The question was at which share of Sb replaced by As the lattice parameter c of InSb (wurtzite) reaches 7.6005 Å, within 0.0200 Å. I answered it with MACE-MPA-0 calculations in MACE. Runs are possible at 0, 33.3, 66.7, 83.3 and 100 % and at no setting in between.

Starting at 33.3 %, the calculation gave 7.4517 Å.

Too low, but with only one run I couldn't tell which way to move. A second run at 0 % gave 7.6138 Å.

With that, the target of 7.6005 Å is met within the tolerance, and the search is done.

Interpolating between the runs, exactly 7.6005 Å would be reached at about 2.7 %.